## Finding the strain along [100] under uniaxial stress that gives Cs2Te3 (Cmc2_1) a target volume per atom

The question addressed here is what strain along [100] under uniaxial stress gives Cs2Te3 (Cmc2_1) a volume per atom of 47.350 Å³, to within 0.040 Å³. Each step is a calculation with r2SCAN, carried out in VASP. The available settings are limited to -2, -1, 0, +1 and +2 %.

The first run, at 0 %, gives 47.058 Å³. The value so far is too low. Since stretching a crystal usually gives it more volume, the next run used +1 %, which gave 47.262 Å³. The change was in the right sense but insufficient, so +2 % is tried, with a result of 47.471 Å³. Neither +1 % nor +2 % gives a result within the tolerance, although 47.350 Å³ lies between them. Of the two, +1 % is nearer, with 47.262 Å³. A linear estimate between the two results puts the target at about +1.4 %.